One of 10 films that contain tellurium is wanted with an electron affinity of 4.063 eV, within 0.030 eV. Candidates are calculated one at a time with HSEsol, using VASP 6.6.1. These calculations started from structures already relaxed with r2SCAN. Earlier calculations already provide the band gap of each candidate, listed in the table below.

```json
[
  {"candidate": "ZnHg2Te3(010)", "crystal structure": "Imm2", "film": "6.9 Å", "band gap (eV)": 1.669},
  {"candidate": "MgTe(001)", "crystal structure": "rock salt", "film": "9.0 Å", "band gap (eV)": 1.138},
  {"candidate": "GeSn2Te2Se(11-20)", "crystal structure": "P3m1", "film": "8.5 Å", "band gap (eV)": 1.146},
  {"candidate": "GeSnTeSe(11-20)", "crystal structure": "R3m", "film": "4.2 Å", "band gap (eV)": 1.384},
  {"candidate": "Cd2Hg3Te3Se2(010)", "crystal structure": "Cm", "film": "4.6 Å", "band gap (eV)": 2.205},
  {"candidate": "Ag2HgSiTe4(100)", "crystal structure": "I-42m", "film": "6.3 Å", "band gap (eV)": 1.639},
  {"candidate": "Sc2GeTe4(100)", "crystal structure": "I-4m2", "film": "8.7 Å", "band gap (eV)": 1.147},
  {"candidate": "Zn5TeSeS3(010)", "crystal structure": "Imm2", "film": "5.9 Å", "band gap (eV)": 2.292},
  {"candidate": "Pb2TeS(11-20)", "crystal structure": "R-3m", "film": "4.4 Å", "band gap (eV)": 2.077},
  {"candidate": "HgCdTe2(11-20)", "crystal structure": "P3m1", "film": "4.6 Å", "band gap (eV)": 2.583}
]
```

The choice is guided by a trend seen in earlier results for films that contain tellurium: those with a larger band gap mostly have a smaller electron affinity.

To start with, MgTe(001) is calculated and gives 4.385 eV.

Being too high, the result points towards a larger band gap, so Ag2HgSiTe4(100) is tried next. Its band gap is 1.639 eV, and it yields 4.045 eV.

That is within the tolerance, so this crystal is the one the search was looking for, found after two runs.